This section searches 8 crystals of space group P4/nmm that contain oxygen for a minimum direct gap of 4.229 eV, within 0.100 eV. Each candidate is calculated in turn with r2SCAN+D3(BJ) in GPAW 26.7.0. The following table gives the mean atomic mass of each candidate, known beforehand.

```
candidate,mean atomic mass (u)
PbO,111.6
BiIO,117.3
Bi2S2O,99.6
BiClO,86.8
Bi2Se2O,118.4
SrO,51.8
BaO,76.7
Bi2Te2O,137.8
```

Among crystals of space group P4/nmm that contain oxygen, a higher mean atomic mass mostly goes with a smaller minimum direct gap. The search uses this to pick candidates.

The search starts with Bi2Se2O. The result is 0.953 eV.

The value is below the target. The next candidate should have a lower mean atomic mass. SrO has 51.8 u, and it gives 4.248 eV.

This is within the tolerance. This crystal is the one sought.